### Matching a required effective hole mass within a set of crystals of four elements

Out of 11 crystals of four elements, the search looks for one with an effective hole mass of 3.120 mₑ ± 0.050 mₑ. Each candidate is calculated in turn with r2SCAN+rVV10 in the unnamed plane-wave code.

Each candidate's minimum direct gap has already been calculated. The values are given in the table below.

```
candidate    structure  minimum direct gap (eV)
ZnInAsTe           R3m                     0.66
ZrTiCo2As2       P-4m2                     1.50
Ba2CaTi3O9       P-3m1                     2.40
Sc2TaNbO8          I-4                     4.18
Ba4Zr5SnO15       Cmmm                     3.50
YTaPb2O6          Amm2                     3.49
Y2TlCuS4          Cmcm                     1.36
Mg4CdSe2S3         R3m                     2.69
Zn2SiSnP4          I-4                     1.71
Sc3AlGaN5          R3m                     1.93
RbKAl2Cl8         Cmmm                     4.44
```

Among crystals of four elements, a larger minimum direct gap has mostly gone with a larger effective hole mass in earlier results, and the search uses this as a guide. For ZrTiCo2As2, the first crystal calculated, the effective hole mass is 1.062 mₑ. Too low, so the search moves to a larger minimum direct gap. RbKAl2Cl8, with 4.44 eV, gives 3.122 mₑ. With this result the target of 3.120 mₑ is met within the tolerance, and this crystal is therefore the answer.